### Finding the biaxial strain in the (110) plane at which AlP (zinc blende) reaches a target strain normal to the plane

At which biaxial strain in the (110) plane does the strain normal to the plane of AlP (zinc blende) reach 0.7 %, within 0.1 %? We answer this with LDA calculations in GPAW. The available settings are -1, -0.5, +0.5 and +1 %. Runs at any other setting are not possible.

The first setting is -0.5 %. It gives 0.3 %.

So far the result is too low. Because a crystal that is stretched in a plane usually gets thinner across it, the next setting is -1 %. It gives 0.7 %. The result lies within the tolerance of the target value. We stop.